Out of 9 crystals that contain oxygen we seek one whose bulk modulus is 140.8 GPa to within 3.0 GPa, computing the bulk modulus for one candidate at a time with PBE+D3(BJ) in SIESTA. The table below summarises the formation energy for each candidate, taken from earlier calculations.

```
candidate	structure	formation energy (eV/atom)
Mg3GeO4	Cmmm	-2.285
Ba2NaClO6	Fm-3m	-1.559
Ba2LaSbO6	C2/m	-2.694
CaZn3O4	P-43m	-1.935
MgZn3Cd2O6	C2	-1.533
ZnSn3O4	Pmm2	-1.244
BaNaSrClO6	F-43m	-1.559
Sr6SnPbO2	Fm-3m	-1.692
MgZnO2	I-42d	-2.056
```

In earlier results for crystals that contain oxygen, those with a higher formation energy mostly had a lower bulk modulus. This trend is used to decide which candidate to try next. The first run is for MgZnO2 and gives 135.2 GPa. Since the value is too low, the next crystal should have a lower formation energy. The choice is Mg3GeO4, at -2.285 eV/atom, and it yields 140.1 GPa. This crystal is the one that was looked for, so the search ends here.